We want the thickness of a hydrogen-capped film with (010) faces at which the minimum direct gap of Ge2SnC3 (Imm2) comes to 2.804 eV, give or take 0.050 eV, and we are finding it with HSE06@PBE in GPAW. All geometries come from an earlier relaxation with PBEsol. Only 5, 10, 15 and 20 Å are open to us as settings for the runs.

We started at 20 Å and got 2.406 eV. A value that is too low from the very end of the range narrows things down to one side. Our next run therefore used 10 Å, and it returned 2.779 eV. This is close enough to the target of 2.804 eV, and we stop after two runs.